**A survey of crystals of space group C2/m for a chosen density**

The question here is which of 17 crystals of space group C2/m has a density of 4.565 g/cm³, within 0.300 g/cm³, with the density calculated for one candidate at a time at the SevenNet-l3i5 level in SevenNet 0.13.0. For all candidates the mean atomic mass is available in advance, as the following table shows.

```
candidate     mean atomic mass (u)
Ta2Nb3C5                      70.1
ZrHf2WC4                      85.0
Ti3SnO8                       32.5
Sc2Ge3Te3Se3                  84.3
HfTiNb2C4                     57.5
Sr2MgB2S6                     37.6
Al2Ga                         41.2
W7Mo                         172.9
CaLaPd4As4                    90.4
BaLaPd4As4                   100.2
Cd4PbSe5                     105.2
Hf3SnO8                       65.2
NbAs2                         80.9
HfRuPb2O6                     79.0
Ba2LaNbS6                     69.9
Ni2AsP                        55.8
Zn2As2O7                      35.7
```

Earlier results for crystals of space group C2/m point to a common trend: where the mean atomic mass is higher, the density is mostly higher as well. This relation guided the choice of candidates.

Calculated first, Cd4PbSe5 has a density of 7.022 g/cm³. As the result exceeds the target, the search turns to a crystal with a lower mean atomic mass, namely NbAs2 (80.9 u), and obtains 7.266 g/cm³. The value for NbAs2 departs from the target rather than approaching it, a reminder that the mean atomic mass is not the only factor involved. Because the last value is too high, Ni2AsP is chosen next for its lower mean atomic mass of 55.8 u, yielding 6.922 g/cm³. Because the last value is too high, Ti3SnO8 is chosen next for its lower mean atomic mass of 32.5 u, yielding 4.826 g/cm³. As this result meets the target within the tolerance, this crystal is the one being looked for, and the search was complete after four runs.